### Finding the strain along [111] under uniaxial stress that gives ZrW2 (cubic Laves) the wanted volume per atom

So here's the problem: for ZrW2 (cubic Laves), what strain along [111] under uniaxial stress gives a volume per atom of 18.547 Å³, to within 0.020 Å³? We'll work it out with EAM calculations in LAMMPS 22 Jul 2025. We can only run the calculation at a fixed set of settings, namely -1.2, 0, +1.2 and +2.4 %.

Our first setting is 0 %, and it gives 18.512 Å³.

The current value is too low. It is known that stretching a crystal usually gives it more volume. Following that, the next setting is +1.2 %, with a result of 18.604 Å³.

Between 0 % and +1.2 % there is no other setting to try, and the target of 18.547 Å³ lies between their results. Neither is within the tolerance. The best we have is 0 %, with 18.512 Å³. A straight-line interpolation suggests the target would sit near +0.5 %.